## Selecting from crystals of the Cu3Au type by volume per atom

Among 9 crystals of the Cu3Au type, a crystal with a volume per atom of 14.17 Å³, within 0.50 Å³, was sought. Candidates were calculated one after another with PBEsol+D4 in VASP 6.6.1. The mean atomic mass of each candidate was already known and is listed in the following table.

| candidate | mean atomic mass (u) |
|---|---|
| Sn3Se | 108.78 |
| ScAl3 | 31.48 |
| YbAl3 | 63.50 |
| AlNi3 | 50.77 |
| Cu3Au | 96.90 |
| In3As | 104.85 |
| ScGa3 | 63.53 |
| InSb3 | 120.03 |
| In3Se | 105.86 |

For crystals of the Cu3Au type, a higher mean atomic mass had mostly coincided with a larger volume per atom in earlier results, so candidates were selected with this in mind.

1. First, Cu3Au was calculated, with a result of 12.55 Å³.
2. The result was too low. A candidate with a higher mean atomic mass was therefore chosen, In3Se at 105.86 u, and it gave 24.70 Å³.
3. A straight line through the last two results placed the target at a mean atomic mass of about 98.09 u. Of the remaining candidates, In3As came nearest, with 104.85 u, and gave 23.47 Å³.

The search ended without a match. Based on the results and the rule that guided the search, the wanted crystal should have had a mean atomic mass between 96.90 u and 104.85 u, but none of the untried candidates fell in that range. The closest result was that of Cu3Au, at 12.55 Å³.